The in-plane stress of ZrHf3Ti2N6 (C2/m) should come to -8.05 GPa, within 0.80 GPa. The biaxial strain in the (001) plane that achieves this is sought with r2SCAN in the unnamed code. At -1.6, -0.8, +0.8 and +1.6 % a run is possible, and at no other setting.

The first run, at -0.8 %, gives -4.11 GPa. So far the result is too high, and more stretching needs more tensile stress. That points to -1.6 %, which gives -8.40 GPa.

This lies within the tolerance. Done in two runs. For exactly -8.05 GPa, interpolation between runs gives about -1.535 %.